For RbLiTa2O6 (R32), the lattice parameter a should come to 5.58 Å, within 0.01 Å, and the task is to find the pressure that does this. Calculations are made with PBEsol in VASP. For reference, the settings that can be run are 0, 5, 10 and 20 GPa. Values in between cannot be computed directly.

The first run, at 10 GPa, gives 5.42 Å. So far the result is too low. It is known that pressure usually shortens the lattice parameters. That points to 5 GPa as the next setting, and it gives 5.49 Å. A linear estimate from the last two points puts the target near -1.4 GPa. I run at 0 GPa, the closest setting, and get 5.58 Å. With this result inside the tolerance, the search is complete after three runs.